Starting from 15 crystals that contain tellurium, candidates were calculated one by one with PBEsol in the unnamed plane-wave code to find one with a lattice thermal conductivity at 300 K of 4.7 W/(m K), within 0.3 W/(m K).

Each candidate's mean atomic mass was known beforehand, as listed here.

| candidate | structure | mean atomic mass (u) |
|---|---|---|
| Zn3CdTe4 | P-43m | 102.37 |
| ZnCdHgTe3 | Imm2 | 126.86 |
| HgZnTe2 | P-4m2 | 130.29 |
| ZnBeTe2 | Pmc2_1 | 82.40 |
| ZnAg2GeTe4 | I-4 | 108.02 |
| KInTe2 | I4/mcm | 102.28 |
| Zn5Te2Se3 | R3m | 81.90 |
| Cu2HgGeTe4 | I-42m | 113.84 |
| In2CdTe4 | I-4 | 121.78 |
| MgHg2Te3 | P3m1 | 134.71 |
| Zn2CdTe3 | P3m1 | 104.33 |
| MgCd3Te2Se2 | P3m1 | 96.83 |
| ZnAu2GeTe4 | I-4 | 130.29 |
| Mg2Cd3Te5 | R3m | 102.38 |
| Cd5TeSeS3 | R3m | 86.48 |

Earlier results for crystals that contain tellurium showed that those with a higher mean atomic mass mostly had a lower lattice thermal conductivity at 300 K. This guided the choice of candidates.

The first calculation, for Zn3CdTe4, gave a lattice thermal conductivity at 300 K of 8.1 W/(m K). This was too high, so a crystal with a higher mean atomic mass came next: Cu2HgGeTe4, with a mean atomic mass of 113.84 u. It gave 3.3 W/(m K). The straight line through the two latest results met the target at a mean atomic mass of about 110.49 u, and ZnAg2GeTe4, at 108.02 u, was the nearest candidate left. It gave 2.1 W/(m K). Against expectation from the mean atomic mass, the result for ZnAg2GeTe4 moved away from the target. The search continued with other candidates. Since the value was too low, Mg2Cd3Te5 was calculated next, as its mean atomic mass of 102.38 u was lower. The result was 4.6 W/(m K). This was the crystal that had been looked for, and the search ended after four runs.